### Finding the biaxial strain in the (001) plane that gives Th2BrN2Cl (P2_1/m) a chosen volume per atom

Target: a volume per atom of 21.5 Å³ for Th2BrN2Cl (P2_1/m), within 0.1 Å³. The setting to vary is the biaxial strain in the (001) plane. All runs use r2SCAN in the unnamed plane-wave code. The search is limited to -3, -1.5, 0, +1.5 and +3 %. Runs cannot be made at any other setting.

First run: at -1.5 %, the value is 20.1 Å³.

The value so far is too low. It is known that stretching a crystal usually gives it more volume. The next setting is therefore +1.5 %. It gives 21.0 Å³.

A linear estimate from the last two runs points to about +3.2 %. The closest setting that can be used is +3 %. The result there is 21.5 Å³.

The result meets the target of 21.5 Å³ within the tolerance. The search stops after three runs.